Question: at which pressure does the density of KNa2CuO2 (I4mm) reach 3.841 g/cm³, within 0.030 g/cm³? Calculations with LDA in GPAW answer it. The calculations can be done at 0, 4, 8 and 12 GPa and at no other setting.

A first calculation at 0 GPa yields 3.149 g/cm³. Because pressure raises the density and the current value is too low, the next setting to try is 4 GPa. This yields 3.495 g/cm³. From the last two runs, a straight line puts the target at about 8.0 GPa. At 8 GPa the value is 3.679 g/cm³. By a linear estimate the target lies near 11.5 GPa. The nearest setting available is 12 GPa. Result: 3.837 g/cm³. The result is close enough to the target 3.841 g/cm³. No further run is needed.